Tuning the minimum direct gap of Al2GaAs2P (P3m1) by varying the strain along [0001] under uniaxial stress

The task is to find the strain along [0001] under uniaxial stress at which Al2GaAs2P (P3m1) has a minimum direct gap of 1.14 eV, within 0.01 eV. The calculations are carried out with LDA in GPAW 26.7.0. Before these calculations, all structures were relaxed using PBE. The set of available settings is limited to -1.5, -0.75, 0, +0.75 and +1.5 %.

The first calculation is made at +0.75 % and gives 1.07 eV. The result is below the target. To find which way to go, we make a second run at +1.5 %, which gives 1.02 eV. A straight line through the last two runs reaches the target at about -0.30 %. The nearest available setting is 0 %, which gives 1.11 eV. From a straight line through the two most recent points, the target lies near -0.50 %. At -0.75 %, the nearest available setting, the result is 1.14 eV. That is within the tolerance, so the search finishes after four runs.